Bulk modulus among crystals that contain potassium

The question here is which of 16 crystals that contain potassium reaches a bulk modulus of 72.70 GPa, give or take 5.00 GPa. We calculated the bulk modulus one candidate at a time, using PBEsol in VASP.

From earlier calculations we already know the formation energy for every candidate. These values are shown here:

```
candidate          structure  formation energy (eV/atom)
K4Li4Te3S               I4mm                     -1.0990
K3Cu3P2                 R-3m                     -0.3092
K2ZnH4                I4/mmm                     -0.1587
KSnSb                 P6_3mc                     -0.3268
Cs3KBr4                Pm-3m                     -1.8682
K2BaMgP2O8             P-3m1                     -2.6809
K4HgAs2                 R-3m                     -0.4229
K2AlInTe4              I-42m                     -0.7134
K2NbBiO6               Fm-3m                     -1.9145
KNa2Bi               Heusler                     -0.4019
KHgCl3      cubic perovskite                     -1.1417
K2PtH4                I4/mmm                     -0.4185
KCuTe               P6_3/mmc                     -0.5560
KLaZr2O6              P4/mmm                     -3.3013
KLuS2                   R-3m                     -1.8820
KGaIn2                 F-43m                      0.0270
```

To pick candidates, we used a trend from earlier results for crystals that contain potassium. There, a higher formation energy mostly comes with a lower bulk modulus. First we calculated K2AlInTe4: 19.96 GPa. That falls short of the target. Moving to a lower formation energy, we tried K2NbBiO6 at -1.9145 eV/atom, which gives 147.57 GPa. Following a straight line through the last two points, the target should be at a formation energy of roughly -1.2098 eV/atom. KHgCl3 (-1.1417 eV/atom) is the closest remaining candidate, and it gives 34.47 GPa. Since this is too low, the next candidate should have a lower formation energy. We chose KLuS2 (-1.8820 eV/atom) and got 49.10 GPa. So the search stops here. To reach the target of 72.70 GPa, the formation energy would need to lie between -1.9145 eV/atom and -1.8820 eV/atom, judging from our results and the rule behind the search. None of the untried candidates has a formation energy in that window. The nearest result came from KLuS2, at 49.10 GPa.